For SiO2 (rutile), the aim is to find the strain along [001] under uniaxial stress at which the birefringence becomes 0.0593, within 0.0020. This was done with PBE, using VASP. Keep in mind that we can run it at -3, -1.5, 0, +1.5 and +3 %, and at no other setting.

The first run was at 0 %, with a result of 0.0481. That is too low, and from one run alone it isn't clear which way to go, so the second run was at +3 %. It gave 0.0714. The linear estimate from the two latest runs is about +1.4 %. At +1.5 %, the nearest setting available, the result was 0.0586. This result is close enough to 0.0593, so no further runs are needed. The search took three runs in total.